Target: a minimum direct gap of 5.018 eV (tolerance 0.020 eV) for Ba2ZrSnO6 (P4/mmm), adjusted through the strain along [001] under uniaxial stress. Method: GLLB-SC, GPAW 26.7.0. Atomic positions and cell parameters were taken from earlier relaxations with PBEsol. The computed settings are restricted to -3, -2, -1 and 0 %.

A first run was made at −2 %. It gives 5.173 eV. The value is too high. To determine the direction of change, a second run at −1 % was made, which gives 5.026 eV. This is within the tolerance, and the search ends after two runs.